Using PBEsol in VASP, I vary the share of Y replaced by Hf until the lattice parameter c of YB2 (P6/mmm) is 3.815 Å to within 0.020 Å. For this, I am restricted to runs at 0, 33.3, 66.7 and 100 %.

Run 1 at 66.7 %: 3.556 Å. That falls short of the target. I needed a second point to see the direction and took 100 %: 3.451 Å. The last step went the wrong way, so I went to 0 %, on the other side. It gives 3.821 Å. That matches 3.815 Å within tolerance. Done.